The aim is to find the biaxial strain in the (100) plane at which Al7GaSb4As4 (Cm) has a band gap of 0.27 eV, to within 0.01 eV. Calculations use PBEsol in GPAW. Only the settings -1.5, 0, +1.5 and +3 % can be computed, and the search is restricted to them.

The first run, at 0 %, gives 0.46 eV. The first value is too high, and one point gives no direction. The run at -1.5 % returns 0.50 eV.

Wrong direction: the next run goes to +1.5 %, on the opposite side, and yields 0.38 eV. From the last two runs, a linear estimate gives +4.2 %. At +3 %, the closest available setting, the result is 0.27 eV. This is within the tolerance, so the search stops here.